Elastic constant C13 across crystals of space group R3m

This entry looks for an elastic constant C13 of 59 GPa, to within 5 GPa, among 8 crystals of space group R3m, calculating one candidate at a time with PET-OMat-S in UPET.

Volumes per atom for each candidate, from earlier calculations:

| candidate | volume per atom (Å³) |
|---|---|
| Ga3In4Sb6As | 32.74 |
| InB4PN4 | 8.68 |
| GaB4PN4 | 8.13 |
| Al3Ga2Sb4P | 28.10 |
| TiWSiC | 13.12 |
| AlB4PN4 | 7.96 |
| Si7Ge4C3 | 16.36 |
| GaCu3Ag3Sb | 16.72 |

For crystals of space group R3m, past results show a larger volume per atom usually together with a lower elastic constant C13. Candidates are picked accordingly. InB4PN4 is calculated first and gives 151 GPa. Too high. Next is Al3Ga2Sb4P, which has a larger volume per atom (28.10 Å³), giving 26 GPa. Too low. Next is GaCu3Ag3Sb, which has a smaller volume per atom (16.72 Å³), giving 58 GPa. Found it. This crystal meets the tolerance after three runs.